### Searching crystals of three elements for a chosen c-axis Drude plasma energy

Using PBEsol in the unnamed code, we calculate the c-axis Drude plasma energy of 12 crystals of three elements one at a time until one reaches 6.957 eV, within 0.100 eV.

The table lists the Fermi velocity of every candidate, taken from earlier calculations.

| candidate | mean Fermi velocity (×10⁵ m/s) |
|---|---|
| TaAlPt2 (P4/mmm) | 4.58 |
| ZrMoSi2 (R-3m) | 3.49 |
| TaMoC2 (R3m) | 3.80 |
| Nb2GaC (R-3m) | 4.88 |
| Ti2AlPt (I4/mmm) | 3.36 |
| ZrHfB2 (P4/mmm) | 6.62 |
| TiMoN (P3m1) | 4.96 |
| TiTaC2 (R3m) | 5.01 |
| W2SiB (P-6m2) | 3.85 |
| CoRuSi2 (P4/mmm) | 3.89 |
| Rh2WMo (P4/mmm) | 7.16 |
| AlGaIr2 (P4/mmm) | 3.47 |

Earlier results for crystals of three elements show that those with a higher Fermi velocity mostly have a higher c-axis Drude plasma energy. We use this to guide the choice. For TaAlPt2, our first candidate, the c-axis Drude plasma energy is 5.505 eV. We need a higher value, so we choose ZrHfB2, with a higher Fermi velocity of 6.62 ×10⁵ m/s. Its result is 6.926 eV. This is the crystal we are looking for, so the search stops here.